Tuning the density of HfTi2Nb3N6 (Pmm2) by varying the share of Nb replaced by Ta

At what share of Nb replaced by Ta does the density of HfTi2Nb3N6 (Pmm2) reach 11.7 g/cm³, to within 0.2 g/cm³? We answer this with calculations using PBE in the unnamed plane-wave code. Calculations can only be run at the following settings: 0, 33.3, 66.7 and 100 %.

At 33.3 %, the first calculation gives 9.4 g/cm³. This is too low. With only one run it is not clear which way to go, so a second run is made at 100 %. It gives 11.8 g/cm³.

That is within the tolerance, so the search finishes after two runs. An interpolation between the runs suggests that the value would be exactly 11.7 g/cm³ at roughly 97.2 %.